## A search over share of Si replaced by Ge for a chosen lattice parameter c of PdPtSi2 (Pmc2_1)

For PdPtSi2 (Pmc2_1), the question was at which share of Si replaced by Ge its lattice parameter c would equal 5.657 Å, to within 0.003 Å. Runs with PET-MAD-S 1.6 in UPET were made to answer it. Only the settings 0, 6.25, 12.5 and 25 % were available for the runs.

Starting at 25 %, the first result was 5.683 Å. At the outermost setting the value was too high. This left the settings on one side only, and of these 6.25 % was taken next. It gave 5.643 Å. A straight line through the last two runs reached the target at about 12.8 %. The nearest available setting was 12.5 %, which gave 5.655 Å. That value was close enough to 5.657 Å, and no further runs were made. In total the search took three runs.